Among 11 crystals of space group F-43m, the search looks for a density of 2.4 g/cm³, within 0.4 g/cm³. Each candidate is calculated in turn with PBE in VASP.

The table gives the known mean atomic mass for every candidate.

```
candidate  mean atomic mass (u)
HfRu5                       114
TaH5                         31
ZrHfGe4                      93
Ta5Si                       155
ZnBe3Se4                     51
ReBiH4                       67
BeSe                         44
Al5N                         25
MgNb2O4                      39
KSrAg4                       93
Hf4Cl3                      117
```

The choice is guided by earlier results for crystals of space group F-43m: where the mean atomic mass is higher, the density is mostly higher as well.

First: KSrAg4, with a density of 6.2 g/cm³. That is too high, so a crystal with a lower mean atomic mass is next: ZnBe3Se4, at 51 u. It gives 2.9 g/cm³. A straight line through the last two results puts the target at a mean atomic mass of about 45 u. Of those left, BeSe comes nearest (44 u) and gives 3.2 g/cm³. The rule of thumb fails for BeSe, whose result moved off target. Since mean atomic mass is not all that counts, more candidates follow. To lower the result, a crystal with a lower mean atomic mass is required, and MgNb2O4, with 39 u, is selected. It gives 4.0 g/cm³. MgNb2O4 goes the wrong way despite its mean atomic mass. Other factors count too, and the search continues. Since the result is above the target, the next candidate was Al5N, with a lower mean atomic mass of 25 u. This gave 2.5 g/cm³. The match to 2.4 g/cm³ identifies this crystal as the one sought. Five runs were made in all.